Target: a Young's modulus of 93.45 GPa, within 2.00 GPa, for one of 10 crystals of space group Pm-3m that contain tin. Calculations are done one at a time with PET-OMAD-S in UPET.

Known formation energy values for the candidates, from earlier calculations:

```
candidate  formation energy (eV/atom)
Cd3SnS4                         -0.52
Mg8GeSn3                        -0.22
Mg8Ge3Sn                        -0.26
Sn4AsP3                         -0.07
SnPb3Te4                        -0.35
Si4Ge3Sn                         0.28
Sn3PbSe4                        -0.46
Sn4As3P                         -0.09
Sr3SnTe4                        -1.37
Si4GeSn3                         0.29
```

For crystals of space group Pm-3m that contain tin, earlier results link a higher formation energy with a higher Young's modulus in most cases. Candidates are picked with this in mind.

For Mg8Ge3Sn, taken first, the Young's modulus is 77.55 GPa.

The result lies below the target. The next candidate therefore has a higher formation energy: Si4Ge3Sn, at 0.28 eV/atom, which gives 92.09 GPa.

This crystal fits the target, and the search ends after two runs.